In this part I wanted to find out which of 10 crystals that contain aluminium has a Young's modulus of 87.5 GPa, within 1.0 GPa. I calculated the Young's modulus for one candidate at a time with GFN1-xTB in tblite 0.8.0.

The following table shows the mean nearest-neighbour distance of the candidates, as known from earlier calculations.

```
candidate       structure  mean nearest-neighbour distance (Å)
ScAl6Ga3In2P12         P1                                 2.39
Al2Ga4As5P             Cm                                 2.43
Al5GaAs5P            Pmm2                                 2.40
Al2Ga2BP5             R3m                                 2.29
Al2Ga4As5N           P3m1                                 2.35
AlGa3In2P6             Cm                                 2.49
AlGa8InAs10           P-4                                 2.48
Al4GaP5              Imm2                                 2.40
Al2GaAs3             Imm2                                 2.43
Al2In3As3P2           R3m                                 2.48
```

Since earlier results for crystals that contain aluminium show that a larger mean nearest-neighbour distance mostly means a lower Young's modulus, I used the mean nearest-neighbour distance to decide where to look next.

The search started with Al2In3As3P2, whose Young's modulus turned out to be 52.1 GPa.

To bring the result up, I went to Al2Ga2BP5, which has a smaller mean nearest-neighbour distance (2.29 Å). Its result was 100.1 GPa.

Using the last two results for a linear estimate, I expected the target at a mean nearest-neighbour distance of about 2.34 Å. Among the remaining crystals, Al2Ga4As5N with 2.35 Å was the nearest, and its result was 66.4 GPa.

In the end, the search gave no crystal in the range I needed. My results and the search rule placed the wanted mean nearest-neighbour distance between 2.29 Å and 2.35 Å, and none of the candidates still open to me has a value there. The nearest result I obtained belongs to Al2Ga2BP5, with 100.1 GPa.